The task was to find the strain along [111] under uniaxial stress at which the uniaxial stress of Ba (bcc) reached −0.3 GPa, within 0.1 GPa. This was determined with PBEsol calculations in the unnamed plane-wave code. Runs were possible only at -2.4, -1.2, +1.2 and +2.4 %.

At +2.4 %, the initial run yielded 0.6 GPa.

It was known that more stretching needs more tensile stress. As the current value was too high, the search moved to −1.2 %, which gave −0.3 GPa.

The tolerance was met, and the search ended here.